## Selection by Debye temperature among crystals that contain iridium

r2SCAN calculations in the unnamed plane-wave code are used to identify, among 10 crystals that contain iridium, a crystal whose Debye temperature equals 438.5 K within 9.0 K. One candidate is calculated at a time.

Below, the candidates are given with the volume per atom known from earlier calculations.

| candidate | structure | volume per atom (Å³) |
|---|---|---|
| NiIr3 | P4/mmm | 13.31 |
| IrGe | Pnma | 15.65 |
| Al2RhIr | P4/mmm | 13.30 |
| GaIr | Pnma | 15.10 |
| ThIr | Cmcm | 23.45 |
| PtIrW2 | Pmm2 | 15.03 |
| TaAlIr2 | P4/mmm | 14.61 |
| TiIr3 | I4/mmm | 14.35 |
| Ti2Al2RhIrRu2 | I4mm | 13.95 |
| IrO2 | I4_1/amd | 12.05 |

Among crystals that contain iridium, a lower Debye temperature has mostly been found together with a larger volume per atom in earlier work. The selection is guided accordingly. A value of 482.5 K is obtained for Ti2Al2RhIrRu2, the first candidate. Since this result is too high, a crystal with a larger volume per atom is selected next: GaIr, with 15.10 Å³, which gives 238.6 K. A linear estimate from the last two results puts the target near a volume per atom of 14.16 Å³. The nearest remaining candidate, TiIr3, with 14.35 Å³, yields 436.4 K. With this value, the target of 438.5 K is reached, and this crystal was taken as the answer after three runs.